Wanted is the biaxial strain in the (001) plane at which the minimum direct gap of SrLuCuS3 (Cmcm) comes to 1.699 eV, give or take 0.006 eV. The answer comes from calculations with r2SCAN in VASP. Runs are possible only at -1.5, 0, +1.5 and +3 %.

The search begins at +3 %, which gives 1.806 eV.

At the extreme setting of the first run, the value is too high. This leaves settings on one side only. The search moves to +1.5 %. It gives 1.791 eV.

The step helped but did not reach the target. A further step to 0 % gives 1.748 eV.

Joined by a straight line, the last two runs reach the target at about -1.7 %. So the next run is at -1.5 %, the nearest setting available. It gives 1.696 eV.

The target is met at -1.5 %, with 1.696 eV. That took four runs.